### Finding the biaxial strain in the (001) plane that gives Al4Sb3P (P-43m) a desired band gap

Calculations with PW91 in Quantum ESPRESSO are used to determine the biaxial strain in the (001) plane at which Al4Sb3P (P-43m) reaches a band gap of 0.78 eV, allowing a deviation of 0.01 eV. The crystal structures used in these calculations had previously been relaxed with PBEsol. Calculations are available only at -3, -2, -1 and 0 %, so the answer can be given only in terms of these settings.

Starting at 0 %, the first run returns 0.84 eV. With the first run at one end of the range producing a value that was too high, only settings lying on one side were left to examine. Of these, -1 % came next, and the result was 0.82 eV. Drawing a straight line through the two most recent runs places the target at roughly -3.0 %, so the next run is made at the nearest available setting, -3 %, and gives 0.72 eV. From a straight line through the last two results, the target should be reached at about -1.8 %, and the run at the nearest available setting, -2 %, yields 0.78 eV. This falls within the tolerance around the target of 0.78 eV, so the search closes after four runs.